## Which thickness of a film with (110) faces brings YScN2 (P4/mmm) to the set ionisation energy

For YScN2 (P4/mmm), the thickness of a film with (110) faces is varied until the ionisation energy is 2.840 eV within 0.020 eV. Each run is a PBE calculation in VASP 6.6.1. We can run at 4.7, 7.1, 9.5 and 11.8 Å, nothing in between.

First run at 11.8 Å gives 3.210 eV.

First run at an end of the range: too high. Remaining settings all lie on one side, and 7.1 Å is next, with 3.150 eV.

The step helped but fell short. Continuing to 4.7 Å gives 2.842 eV.

Target reached within the tolerance after three runs, so no further runs are needed.